Sought: a crystal among 11 crystals that contain gallium with a Debye temperature of 817.4 K, to within 20.0 K. Calculations use r2SCAN in the unnamed code, one candidate after another.

The following values of volume per atom for the candidates come from earlier calculations.

| candidate | volume per atom (Å³) |
|---|---|
| Ga2CdS4 (I-4) | 22.852 |
| Ga4In2As3P3 (P1) | 23.200 |
| Ga3InN4 (P-43m) | 12.349 |
| Sc3GaN4 (Pmmm) | 10.934 |
| Ga2InN3 (Imm2) | 12.644 |
| Ga3BiAs2 (I-4m2) | 25.609 |
| GaIn3As4 (P-43m) | 26.971 |
| Ga5AsP3N (Imm2) | 18.631 |
| AlGa2Sb3 (C222_1) | 29.055 |
| Al5GaN6 (P31m) | 10.565 |
| AlGa2Sb3 (I-4m2) | 29.055 |

Among crystals that contain gallium, a larger volume per atom mostly goes with a lower Debye temperature, according to earlier results. The choice of candidate follows this. GaIn3As4 comes first. Its Debye temperature is 267.2 K. That is too low, so a crystal with a smaller volume per atom comes next: Al5GaN6, with 10.565 Å³. It gives 880.6 K. A straight line through the last two results puts the target at a volume per atom of about 12.255 Å³. Of those left, Ga3InN4 comes nearest (12.349 Å³), and it gives 544.8 K. The last two results, joined by a straight line, suggest a volume per atom of about 10.901 Å³. Among the remaining crystals, Sc3GaN4 at 10.934 Å³ is closest. It gives 804.9 K. This crystal meets the target within the tolerance, which ends the search.